Searching among indium-doped crystals for a target change in volume per atom

The question in this section is which of 12 indium-doped crystals has a change in volume per atom of 1.50 %, to within 0.20 %. The change in volume per atom was calculated one candidate at a time with PBEsol in VASP 6.6.1. Values of the distance to the site's neighbours from earlier calculations are available for all the candidates and are listed in the table.

| candidate | crystal structure | defect | mean distance to neighbours (Å) |
|---|---|---|---|
| BN | zinc blende | In-doped, cell of 54 atoms | 1.9077 |
| Mg3ZnGe2O8 | R-3m | In-doped, cell of 28 atoms | 2.0278 |
| Ga2AsP | P3m1 | In-doped, cell of 36 atoms | 2.5714 |
| MgGePb2N4 | I-4 | In-doped, cell of 32 atoms | 2.1567 |
| Ti3Ga | P6_3/mmc | In-doped, cell of 24 atoms | 2.8649 |
| SrAuSi3 | I4mm | In-doped, cell of 25 atoms | 2.6713 |
| MgCdS2 | P3m1 | In-doped, cell of 36 atoms | 2.5642 |
| HfSnO4 | Pmn2_1 | In-doped, cell of 24 atoms | 2.1572 |
| KAlSiO4 | P31c | In-doped, cell of 42 atoms | 2.0092 |
| CdTe | wurtzite | In-doped, cell of 36 atoms | 2.8954 |
| CaSiO3 | P-1 | In-doped, cell of 30 atoms | 2.0136 |
| Li4TiO4 | Cmcm | In-doped, cell of 36 atoms | 2.0396 |

For indium-doped crystals, earlier results suggest that a larger distance to the site's neighbours usually goes with a smaller change in volume per atom. This trend helped to decide which candidate to try next.

The first candidate is In-doped Li4TiO4, and its change in volume per atom comes out as 2.12 %. The value is above the target, so the next candidate has a larger distance to the site's neighbours. This is In-doped MgGePb2N4 (2.1567 Å), which gives 1.87 %. As this is too high, a crystal with a larger distance to the site's neighbours was needed, and In-doped MgCdS2, at 2.5642 Å, gives 1.09 %. As this is too low, a crystal with a smaller distance to the site's neighbours was needed, and In-doped HfSnO4, at 2.1572 Å, gives 1.43 %. Since this is within the tolerance, the search ended here with the crystal that was being looked for, having needed four runs.